The aim is to find, among 16 crystals that contain hafnium, one with a formation energy of -0.96 eV/atom (tolerance 0.05 eV/atom). Candidates are calculated one by one using PET-OMat-S in UPET. The table below lists the mean nearest-neighbour distance of each candidate, taken from earlier calculations.

| candidate | mean nearest-neighbour distance (Å) |
|---|---|
| HfTa2WSi4 (Pm) | 2.534 |
| HfTiNb2Si4 (Pm) | 2.521 |
| HfTiSi2Ge2 (P2) | 2.619 |
| Hf3TiN2 (Amm2) | 2.175 |
| Hf2SiGeS2 (P-4m2) | 2.630 |
| HfTaSi4 (F222) | 2.592 |
| HfTiMoN3 (Imm2) | 2.147 |
| Hf2GeSn (P3m1) | 2.859 |
| ScHf3Ti4Si8 (Pm) | 2.534 |
| Hf2InN3 (Immm) | 2.280 |
| HfVW2Si4 (Pmm2) | 2.558 |
| HfZnGa2N4 (I-42m) | 2.005 |
| Zr3HfN4 (P-3m1) | 2.288 |
| SrHfSb2S2 (P4mm) | 2.765 |
| HfNbN2 (Pmmn) | 2.241 |
| ZrHfCN (P4/mmm) | 2.310 |

Earlier work on crystals that contain hafnium suggests that their mean nearest-neighbour distances and formation energies mostly rise together, a larger mean nearest-neighbour distance going with a higher formation energy. That guided the selection here. The first candidate is HfTiMoN3, with a formation energy of -1.29 eV/atom. To bring the value up, a candidate with a larger mean nearest-neighbour distance is needed. Zr3HfN4, whose mean nearest-neighbour distance is 2.288 Å, gives -1.77 eV/atom. Zr3HfN4 did not follow the expected tendency and moved away from the target, so mean nearest-neighbour distance is only a partial guide. Further candidates follow. With the result too low, the next choice is Hf2SiGeS2, which has a larger mean nearest-neighbour distance (2.630 Å). The calculation gives -1.09 eV/atom. On a linear estimate the target corresponds to a mean nearest-neighbour distance of about 2.695 Å. Among those left, SrHfSb2S2 lies closest with 2.765 Å. Its result is -0.98 eV/atom. This crystal meets the target within the tolerance, and the search finished after four runs.